**Finding the pressure that sets the density of MoSi2 (I4/mmm)**

Goal: the pressure where MoSi2 (I4/mmm)'s density comes to 6.52 g/cm³, within 0.02 g/cm³. Calculations are done with PBE in CP2K. We can run the calculation at 0, 4, 8 and 12 GPa only.

The first run is at 0 GPa. It gives 6.19 g/cm³. The value so far is too low. We know that pressure raises the density. So the next setting is 4 GPa. It gives 6.31 g/cm³. The last two runs give a straight line. It reaches the target at about 11.0 GPa. We run at 12 GPa, the nearest setting, and get 6.53 g/cm³. That is close enough. The search took three runs.